Goal: a lattice parameter a of 6.2278 Å for GaSb (zinc blende), within 0.0007 Å, set by share of Ga replaced by Al. All runs are PET-OMat-S calculations in UPET. Calculations can be set up at 0, 25, 50, 75 and 100 % and at no other settings.

The search begins at 25 %, with a result of 6.2201 Å. This is too low, and one run does not show which direction raises it. A second run at 0 % gives 6.2158 Å. From a straight line through the last two points, the target lies near 70 %. At 75 %, the nearest setting, the result is 6.2282 Å. That meets the target within the tolerance. The search stops here after three runs.